I looked for the pressure at which the lattice parameter a of LaFeO3 (R-3c) hits 5.3598 Å (tolerance 0.0060 Å), using PBEsol in Quantum ESPRESSO. Runs are only available at 0, 4, 8 and 12 GPa.

Starting at 0 GPa: 5.4391 Å.

Pressure usually shortens the lattice parameters. With the current value too high, that points to 4 GPa, and the run there gives 5.3963 Å.

Drawing a straight line through the last two results gives about 7.4 GPa. At 8 GPa, the closest setting, the result is 5.3565 Å.

That is close enough, so the search stops after three runs.